## Screening crystals of three elements by volume per atom

This search goes through 14 crystals of three elements, calculating one volume per atom at a time with MACE-MPA-0 in MACE, until one comes within 0.600 Å³ of 9.486 Å³.

Before the search begins, the mean atomic mass is known for every candidate. The table lists these values.

| candidate | structure | mean atomic mass (u) |
|---|---|---|
| La2Se2O | P2_1/c | 90.35 |
| LuNbO4 | I4_1/a | 55.31 |
| Sr2PdO3 | Immm | 54.94 |
| BaAl2P2 | P6_3/mmc | 50.65 |
| Si3Ge5Sn2 | C2 | 68.48 |
| ZnPb2N2 | I4/mmm | 101.56 |
| Nb4CN3 | Pmm2 | 53.21 |
| Si3Ge4Sn | Pmm2 | 61.69 |
| HfSi3O8 | P2/m | 32.56 |
| ZrGeO3 | Amm2 | 42.37 |
| CdSiO3 | R32 | 37.70 |
| ScCrO3 | R3c | 28.99 |
| Zr2TiO6 | P-3m1 | 36.26 |
| Mn2Co21B6 | Fm-3m | 48.70 |

Earlier results for crystals of three elements show that those with a higher mean atomic mass mostly have a larger volume per atom. We use this to guide the choice of the next candidate.

1. The first candidate is CdSiO3, with a volume per atom of 10.485 Å³.
2. Since the result is above the target, we look for a lower mean atomic mass. HfSi3O8, at 32.56 u, gives 9.073 Å³.

Since this is close enough to 9.486 Å³, we have found the crystal and stop here after two runs.